Target: a mean nearest-neighbour distance of 2.4380 Å for Ti2SeS (P-6m2), within 0.0020 Å. Calculations with r2SCAN in the unnamed code search over thickness of a film with (11-20) faces. Available settings for runs: 6.6, 8.2, 9.8 and 11.5 Å, and none in between.

The first run, at 6.6 Å, gives 2.3925 Å. The first run sat at the edge of the settings and fell short. Only one side is left to try. 8.2 Å comes next and yields 2.4163 Å. Not far enough yet. Continuing to 11.5 Å gives 2.4390 Å. The result lies within tolerance, and the search is complete after three runs.